### Setting the mean nearest-neighbour distance of Rh (fcc) by adjusting the thickness of a film with (001) faces

At which thickness of a film with (001) faces does the mean nearest-neighbour distance of Rh (fcc) reach 2.669 Å, within 0.001 Å? Calculations with CHGNet 0.3.0 in the chgnet package answer this. Calculations can only be carried out at the following settings: 5.7, 9.4, 13.2 and 17 Å.

At 13.2 Å, the first calculation gives 2.687 Å. Since the result is too high and one point alone does not give a direction, a second run follows at 9.4 Å. The result is 2.674 Å. The result improved without reaching the target. Continuing in the same direction to 5.7 Å yields 2.669 Å. Since this value lies within the tolerance, no further run is needed.